At what strain along [0001] under uniaxial stress does the transverse strain of Li3N (P6/mmm) come to 0.040 %? A result within 0.004 % is accepted, and each run is made with r2SCAN in GPAW 26.7.0. Calculations can be carried out at the following settings only: -1, -0.5, +0.5 and +1 %.

A first run is made at −0.5 %, and a value of 0.021 % is obtained. It is known that a crystal that is stretched in one direction usually shrinks across it. With the current value too low, the setting is therefore moved to −1 %, and 0.042 % is obtained. Since this lies within the tolerance, no further run is needed.